Which of 14 crystals of the NiAs type has a minimum optical phonon frequency of 194.53 cm⁻¹, within 5.00 cm⁻¹? To find out, the minimum optical phonon frequency is calculated with r2SCAN in the unnamed code, one candidate at a time.

Each candidate's volume per atom has been calculated before. The values are as follows.

```
candidate	volume per atom (Å³)
NiSn	17.00
NiAs	14.09
RhPb	20.61
CoS	12.33
BaO	20.54
PdSn	20.12
MnSe	19.73
CdSe	23.28
NiBi	19.23
AlN	8.41
PtSn	20.31
VS	13.24
TiGe	17.91
CoSe	14.38
```

Among crystals of the NiAs type, a larger volume per atom has mostly gone with a lower minimum optical phonon frequency in earlier results, and the search uses this to pick candidates.

Calculated first, PtSn yields a minimum optical phonon frequency of 74.51 cm⁻¹.

That is too low, so the next candidate should have a smaller volume per atom: CoS, at 12.33 Å³. It gives 108.39 cm⁻¹.

Since the result is too low, the search turns to AlN, whose volume per atom is smaller at 8.41 Å³. Its result is 196.07 cm⁻¹.

This is the crystal the search was looking for, found after three runs.